The question is which pressure gives YS (rock salt) a mean nearest-neighbour distance of 2.765 Å, to within 0.001 Å. I answered it with PBE calculations in Quantum ESPRESSO. Runs are only available at 0, 0.5, 1 and 2 GPa.

The first run, at 0.5 GPa, gives 2.761 Å.

So far the result is too low. Because pressure usually brings the atoms closer together, the setting moves to 0 GPa, which gives 2.765 Å. That meets the target of 2.765 Å within the tolerance, so no further runs are needed.